**Selecting among crystals that contain chlorine by band gap**

The question to be answered is which of 13 crystals that contain chlorine has a band gap of 1.109 eV, within 0.200 eV. The band gap is calculated for one candidate at a time with PBE in the unnamed plane-wave code.

The table below lists the formation energy of the candidates, taken from earlier calculations.

| candidate | formation energy (eV/atom) |
|---|---|
| BaCaCl2F2 (Imma) | -3.21 |
| NaLiH4Cl2O2 (Cmcm) | -1.35 |
| Zr2Pb2N3Cl3 (Pmm2) | -0.64 |
| In2Ag2IBr2Cl (P4mm) | -0.52 |
| Li2BiAsCl12 (P-1) | -0.78 |
| Li2ClF (P3m1) | -2.32 |
| Rb2TiCl6 (Fm-3m) | -1.87 |
| CsKPtBr3Cl3 (R3m) | -1.20 |
| Rb2HfCl6 (Fm-3m) | -2.03 |
| Na2Li4MnCl8 (I4/mmm) | -1.68 |
| Na4MgTe2Cl2 (I4/mmm) | -1.19 |
| Cd2BrCl3 (P-6m2) | -0.93 |
| Cs2InTlCl6 (Fm-3m) | -1.54 |

Among crystals that contain chlorine, a higher formation energy has mostly been found to go with a smaller band gap. The choice of candidates is guided accordingly. For Rb2HfCl6, taken first, the band gap comes out as 4.165 eV. A value above the target calls for a crystal with a higher formation energy. The choice falls on Li2BiAsCl12 (-0.78 eV/atom), which yields 0.450 eV. If the last two results are joined by a straight line, the target corresponds to a formation energy of roughly -1.00 eV/atom. Among those not yet calculated, Cd2BrCl3 (-0.93 eV/atom) is nearest, and the result is 0.955 eV. The search is concluded here, as this crystal gives the required value.